Selecting one of the crystals of space group Cm that contain sulfur by its Young's modulus

We search 15 crystals of space group Cm that contain sulfur for a Young's modulus of 47 GPa, within 1 GPa. Each candidate is calculated in turn with MACE-MPA-0 in MACE. The table below lists the volume per atom of each candidate from earlier calculations.

| candidate | volume per atom (Å³) |
|---|---|
| Mg5CdSe4S2 | 26.3 |
| Zr2Hf2SeS7 | 24.2 |
| ZrSn3Se2S6 | 25.1 |
| K2Pt4Se3S3 | 25.1 |
| Mg5SeS4 | 24.0 |
| CdCu2SnSe3S | 24.4 |
| HfSn3Se2S6 | 25.0 |
| Mg5HgTe3Se2S | 30.5 |
| Sn4Te2SeS5 | 27.1 |
| GeSnS2 | 23.2 |
| Cd4HgTe3S2 | 32.3 |
| Zn3CdHg2Se3S3 | 25.0 |
| TiSn3Se2S6 | 23.9 |
| BiSbTe2S | 33.9 |
| Tl3AsSe2S | 31.2 |

Earlier results for crystals of space group Cm that contain sulfur show that those with a larger volume per atom mostly have a lower Young's modulus. This guides the choice.

The first candidate is Mg5SeS4. Its Young's modulus comes out at 50 GPa. To bring the value down, a crystal with a larger volume per atom is chosen. This is Zn3CdHg2Se3S3 (25.0 Å³), which gives 49 GPa. Drawing a straight line through the last two results gives a volume per atom near 27.0 Å³. Next is Sn4Te2SeS5, with 27.1 Å³. It gives 47 GPa. This meets the target of 47 GPa. The search ends here.